Search among crystals of space group Pm for a given minimum direct gap

The aim was to find which of 10 crystals of space group Pm had a minimum direct gap of 1.1 eV, within 0.1 eV. The minimum direct gap was calculated with LDA in SIESTA 5.4.2, one candidate at a time. Values of the volume per atom, taken from earlier calculations, were available for all candidates and are listed below.

<table>
<tr><th>candidate</th><th>volume per atom (Å³)</th></tr>
<tr><td>W2Mo2Se7S</td><td>19.3</td></tr>
<tr><td>Al2Ga2As3P</td><td>21.9</td></tr>
<tr><td>AlGa2BN4</td><td>9.4</td></tr>
<tr><td>Zn5HgS6</td><td>19.9</td></tr>
<tr><td>Li2H2SeO</td><td>11.4</td></tr>
<tr><td>Zn5HgSe6</td><td>23.3</td></tr>
<tr><td>Al3Ga2InN6</td><td>11.3</td></tr>
<tr><td>ZrHf3Se3S5</td><td>21.5</td></tr>
<tr><td>Zn5HgTe6</td><td>29.0</td></tr>
<tr><td>WTeSe</td><td>22.3</td></tr>
</table>

The choice of candidates followed earlier results for crystals of space group Pm, in which a larger volume per atom mostly came with a smaller minimum direct gap.

First, Li2H2SeO was calculated, giving 2.7 eV.

The value lay above the target. Zn5HgSe6, with a larger volume per atom of 23.3 Å³, was calculated next and gave 0.7 eV.

A linear estimate through the last two results suggested a volume per atom near 20.9 Å³. The nearest remaining candidate, ZrHf3Se3S5 at 21.5 Å³, yielded 0.3 eV.

ZrHf3Se3S5 did not follow the expected trend. Its result lay further from the target, showing that more than the volume per atom mattered, and the search continued from there. A result that low called for a smaller volume per atom. The next candidate, W2Mo2Se7S, with a volume per atom of 19.3 Å³, gave 1.1 eV.

This was the crystal that had been looked for, and the search ended.